Finding the strain along [100] under uniaxial stress at which NbAlRu2 (P4/mmm) reaches a given volume per atom

Consider NbAlRu2 (P4/mmm). Calculations with PBE in VASP 6.6.1 are used to find the strain along [100] under uniaxial stress at which its volume per atom equals 14.832 Å³, to within 0.020 Å³. We are restricted to the settings -1.2, 0, +1.2 and +2.4 %, and no other runs can be performed.

Starting at 0 %, we find 14.788 Å³.

So far the value is too low. Since stretching a crystal usually gives it more volume, the next setting should lie on the side that corrects this, and we therefore try +1.2 %, which gives 14.867 Å³. The search therefore ends without a setting that satisfies the tolerance. Between the neighbouring settings 0 % and +1.2 % the result passes through the target of 14.832 Å³, but neither run lands close enough to it. The best we can offer is +1.2 %, with 14.867 Å³. Interpolating linearly between the two results, we would expect to reach the target at about +0.7 %.